The target for In4AsN3 (P-43m) is a uniaxial stress of 1.02 GPa, within 0.10 GPa. The setting to find is the strain along [001] under uniaxial stress, and PBE calculations in Quantum ESPRESSO 7.5 are used for it. Only a fixed set of settings can be run here: -1.5, -0.75, +0.75 and +1.5 %.

The search begins at +0.75 %, with a result of 0.48 GPa. The value so far is too low. Since more stretching needs more tensile stress, the next setting to try is +1.5 %. It gives 1.03 GPa.

That matches 1.02 GPa within the tolerance, so no more runs are needed. By interpolation between the runs, the exact target of 1.02 GPa would lie at about +1.486 %.